Calculations with PBEsol in the unnamed plane-wave code are made one candidate at a time, to find which of 14 chlorine-doped crystals has a change in volume per atom of 3.29 %, within 0.20 %.

For every candidate, the distance to the site's neighbours is known from previous calculations:

| candidate | crystal structure | defect | mean distance to neighbours (Å) |
|---|---|---|---|
| TiS | WC type | Cl-doped, cell of 54 atoms | 2.483 |
| Ba2ZrTiO6 | Fm-3m | Cl-doped, cell of 40 atoms | 2.335 |
| Mg3Pb4Se4S3 | R3m | Cl-doped, cell of 42 atoms | 2.982 |
| Al2Ga2GeO8 | C2/m | Cl-doped, cell of 26 atoms | 2.476 |
| MgPt5P | P4/mmm | Cl-doped, cell of 28 atoms | 2.501 |
| Ni2SiO4 | spinel | Cl-doped, cell of 28 atoms | 2.143 |
| Ga2CuAsSe2 | I-4m2 | Cl-doped, cell of 30 atoms | 2.579 |
| Th3YP8 | Pm | Cl-doped, cell of 24 atoms | 3.021 |
| LuScSi2O7 | C2 | Cl-doped, cell of 33 atoms | 2.727 |
| Mg2BiAsO6 | Cmcm | Cl-doped, cell of 40 atoms | 2.606 |
| Cd5Te2SeS2 | R3m | Cl-doped, cell of 30 atoms | 2.824 |
| Pd3Se4 | I4_1/amd | Cl-doped, cell of 28 atoms | 2.567 |
| Pb2TeSe | R-3m | Cl-doped, cell of 28 atoms | 3.190 |
| NaLiNb2O6 | R3 | Cl-doped, cell of 40 atoms | 2.373 |

For chlorine-doped crystals, earlier calculations suggest that the change in volume per atom is mostly smaller when the distance to the site's neighbours is larger. The choice of candidates follows that trend. Starting with Cl-doped NaLiNb2O6, the calculation gives 3.62 %. Above the target, then. Next in line is Cl-doped Al2Ga2GeO8, chosen for its larger distance to the site's neighbours of 2.476 Å, and it gives 4.36 %. Against expectation, Cl-doped Al2Ga2GeO8 lands further from the target. Clearly distance to the site's neighbours alone does not decide the outcome, and the search continues. Since the value is above the target, Cl-doped Mg2BiAsO6 follows, its distance to the site's neighbours of 2.606 Å being larger. It returns 3.17 %. This crystal fits, and the search ends here.